Finding the thickness of a hydrogen-capped film with (111) faces at which Si (diamond) reaches a given ionisation energy

The task is to determine at which thickness of a hydrogen-capped film with (111) faces the ionisation energy of Si (diamond) comes to 4.657 eV within 0.006 eV. Each run is an LDA calculation in CP2K. In this exercise the calculations can be carried out only at the settings 9.4, 12.6, 15.7 and 18.8 Å, so the answer must be chosen from among these values.

A first calculation at 12.6 Å yields 4.694 eV. Because the value is too high and one point fixes no direction, we take a second point at 15.7 Å, where we find 4.659 eV. The result lies within the tolerance, and the search for 4.657 eV is complete after two runs.